**Determination of the biaxial strain in the (001) plane at which Fe2SeO (Cmmm) attains a specified band gap**

At what biaxial strain in the (001) plane does the band gap of Fe2SeO (Cmmm) reach 0.83 eV, within 0.01 eV? Calculations with optB86b-vdW+U in VASP 6.6.1 are used to answer this. Before these calculations, the structures were relaxed with PBEsol. The settings open to calculation are restricted to -1, 0, +1 and +2 %.

A first run at 0 % gives 0.79 eV. The result lies below the target. To learn which way to go, a second calculation is made at −1 %, giving 0.83 eV. With 0.83 eV at −1 %, the result is within tolerance, and the search ends after two runs.